# Finding the biaxial strain in the (001) plane that gives Nb3AsP2 (Cm) a wanted volume per atom

At which biaxial strain in the (001) plane does the volume per atom of Nb3AsP2 (Cm) reach 16.957 Å³, within 0.040 Å³? We answer this with PBEsol calculations in VASP 6.6.1. The choice is limited to 0, +1.5, +3 and +4.5 %, the only settings at which runs can be made.

The first run, at +1.5 %, gives 16.340 Å³. So far the result is too low. We know that stretching a crystal usually gives it more volume, so we move to +4.5 % and get 16.934 Å³. This meets the target within the tolerance, and the search ends.